This search covers 13 crystals of four elements. It looks for a bulk modulus of 226 GPa, within 5 GPa. Each run is a MACE-MPA-0+D3(BJ) calculation in MACE 0.3.16 for a single candidate. Earlier calculations give the formation energy for every candidate. The table lists them.

```json
[
  {"candidate": "Sr6GeSnO2", "structure": "Pmma", "formation energy (eV/atom)": -1.61},
  {"candidate": "Hf3Ge3N4O6", "structure": "Amm2", "formation energy (eV/atom)": -1.84},
  {"candidate": "ScGaIn2As4", "structure": "P3m1", "formation energy (eV/atom)": -0.33},
  {"candidate": "Bi5SbTe4S5", "structure": "Cm", "formation energy (eV/atom)": -0.34},
  {"candidate": "Li2NbBiO6", "structure": "R-3", "formation energy (eV/atom)": -2.03},
  {"candidate": "Y2ScAlO6", "structure": "P-6m2", "formation energy (eV/atom)": -3.60},
  {"candidate": "In4As2PN", "structure": "I-4", "formation energy (eV/atom)": -0.10},
  {"candidate": "SiGe2SnO8", "structure": "Imm2", "formation energy (eV/atom)": -2.09},
  {"candidate": "NbCu3Te2S2", "structure": "Cmm2", "formation energy (eV/atom)": -0.39},
  {"candidate": "WMo3TeS7", "structure": "P3m1", "formation energy (eV/atom)": -0.86},
  {"candidate": "ZrTiSe2S2", "structure": "P3m1", "formation energy (eV/atom)": -1.37},
  {"candidate": "Zr2Hf3Se7S3", "structure": "P3m1", "formation energy (eV/atom)": -1.46},
  {"candidate": "ZrHfSn2S8", "structure": "C2/m", "formation energy (eV/atom)": -1.07}
]
```

The choice of candidates relies on earlier results for crystals of four elements. There, the bulk modulus mostly falls as the formation energy rises. Those with a higher formation energy mostly have a lower bulk modulus.

1. The search starts with ZrTiSe2S2. The calculated bulk modulus is 44 GPa.
2. Too low. The next pick is SiGe2SnO8, whose formation energy is lower, at -2.09 eV/atom. It gives 226 GPa.

Its value meets the target of 226 GPa within the tolerance. The search stops with this crystal.